# The volume per atom across crystals that contain scandium: finding a match to a target

The task is to find, among 15 crystals that contain scandium, a crystal whose volume per atom is 31.152 Å³ to within 0.800 Å³. Candidates are computed one by one with rev-vdW-DF2 in VASP 6.6.1.

The mean atomic mass is already known for every candidate and is listed below.

```
candidate    structure  mean atomic mass (u)
ScGe2SbTe5        P3m1                   106
ScBiSb2Te6         R3m                   126
ScGeBi3S7         P3m1                    81
Sc4Te3Se3         C2/m                    80
ScGe2SbSe5        P3m1                    79
ScSbTe2Se          R3m                   100
ScFeO3            P4mm                    30
Sc4GeTe7         P-3m1                    95
ScS          NiAs type                    39
ScInPI           P-6m2                    79
ScGeSb3Te7        P3m1                   115
Sc3BiTe4Se2        R3m                   101
ScB2N3           P-6m2                    18
Sc3InN4           Pmmm                    38
ScAlSb2O6         Pmm2                    41
```

The choice is guided by what earlier results show for crystals that contain scandium, namely that a higher mean atomic mass mostly comes with a larger volume per atom.

1. For the first candidate, ScGe2SbTe5, the calculation gives 29.166 Å³.
2. That is too low, so next we take a crystal with a higher mean atomic mass: ScGeSb3Te7, whose mean atomic mass is 115 u. It gives 31.113 Å³.

This result is within the tolerance of the target value, so the search stops, having needed two runs.